Picking out one of the crystals that contain selenium by its minimum direct gap

Which of these 10 crystals that contain selenium has a minimum direct gap of 1.041 eV, within 0.040 eV? I calculated the minimum direct gap one candidate at a time with LDA in CP2K. From earlier calculations, the mean nearest-neighbour distance of each candidate is already known:

| candidate | structure | mean nearest-neighbour distance (Å) |
|---|---|---|
| Cd4Te3Se | P-4m2 | 2.733 |
| Zn3HgSeS3 | P3m1 | 2.342 |
| MgAlGaSe4 | I-4 | 2.417 |
| Ga5CuSe8 | P-42m | 2.393 |
| Pb7Bi4Se13 | C2/m | 2.861 |
| Bi2Te2Se | R3m | 3.006 |
| Zn3CdSe3S | R3m | 2.388 |
| Mg3ZnSe4 | R-3m | 2.683 |
| AlAgSeS | I2_12_12_1 | 2.342 |
| MgCdSeS | R3m | 2.490 |

For crystals that contain selenium, previous results show the minimum direct gap is mostly smaller where the mean nearest-neighbour distance is larger. We use this to pick the next candidate.

I started with Ga5CuSe8, which gives a minimum direct gap of 0.483 eV. That's too low, so next is a crystal with a smaller mean nearest-neighbour distance: AlAgSeS, at 2.342 Å. It gives 1.451 eV. Too high. Going to a larger mean nearest-neighbour distance, I picked Zn3CdSe3S (2.388 Å), which gives 1.052 eV. That is the one. Finished after three runs.